Among 8 crystals that contain sodium, the one sought has an elastic constant C44 of 18.1 GPa, allowing 0.7 GPa. Its elastic constant C44 is obtained candidate by candidate with vdW-DF-cx in SIESTA 5.4.2.

Earlier calculations give the volume per atom of each candidate, as listed below.

| candidate | structure | volume per atom (Å³) |
|---|---|---|
| KNaAl2Te4 | I422 | 30.404 |
| NaLi2As | Heusler | 17.002 |
| NaLi2P | Heusler | 15.678 |
| NaF | rock salt | 13.081 |
| Cs2NaYF6 | Fm-3m | 18.776 |
| Na2MgHg | P6_3/mmc | 25.191 |
| Rb2NaYF6 | Fm-3m | 17.828 |
| NaBr | rock salt | 27.011 |

Earlier results for crystals that contain sodium show that those with a larger volume per atom mostly have a lower elastic constant C44. This guides the choice among the candidates.

The first candidate is KNaAl2Te4, with an elastic constant C44 of 15.5 GPa. Since the result falls short of the target, NaBr follows, its volume per atom being smaller at 27.011 Å³. The result is 8.6 GPa. The result for NaBr moved away from the target, against the rule of thumb, so the volume per atom is not all that counts. With the result too low, Rb2NaYF6 is chosen for its smaller volume per atom of 17.828 Å³. It returns 17.9 GPa. With this result, the crystal sought has been found, and the search stops after three runs.